### The density of crystals of space group R-3m and a search for a chosen value

The question here was which of the 12 crystals of space group R-3m reaches a density of 1.818 g/cm³ to within 0.400 g/cm³. I used PBEsol in VASP 6.6.1 and calculated the candidates one after the other. The candidates and their known mean atomic mass are given in the following table.

```
candidate   mean atomic mass (u)
MgHg                       112.4
SrPbS2                      89.7
ZnCd3Au4                   148.8
Si2Ge3                      54.8
W3Mo                       161.9
Ca2SeS                      47.8
K6SeC                       40.7
Mg2AlIn3O8                  39.1
Ti2VMn4W                    68.8
Cs2BrCl                     95.3
GaCuTe2                     97.1
Nb2AlN                      56.7
```

Earlier results for crystals of space group R-3m show that those with a higher mean atomic mass mostly have a higher density. I used this to guide my choice.

For GaCuTe2, the first candidate, I got a density of 7.377 g/cm³. Because the result was too high, I looked for a lower mean atomic mass and chose K6SeC at 40.7 u. I got 1.566 g/cm³. This crystal matches the target of 1.818 g/cm³ within the tolerance, which ended my search.